Here the search runs over 11 crystals that contain titanium, seeking a minimum direct gap of 3.63 eV within 0.10 eV. We compute one candidate at a time, with LDA in SIESTA. For each candidate the mean atomic mass is known in advance, as shown in the following table.

```
candidate	structure	mean atomic mass (u)
MgTiO3	R-3	24
MgTiN2	R-3m	25
TiO2	P3_221	27
Zr3TiO8	Amm2	37
TiSnCl6	Fm-3m	47
Sr3Ti2PbO9	P4/mmm	47
TiZnBr6	R-3	74
TiZnI6	R-3	109
TiAg4Se2S2	P-42_1m	78
TiWO5	I4mm	45
TiZnCl6	R-3	41
```

Among crystals that contain titanium, a higher mean atomic mass has mostly gone together with a smaller minimum direct gap in earlier results, and we use this to choose.

The search begins with MgTiN2, which gives 1.41 eV. The result lies below the target. We therefore move to MgTiO3, with a lower mean atomic mass of 24 u, and obtain 3.66 eV. This is the crystal we were looking for, and the search ends here.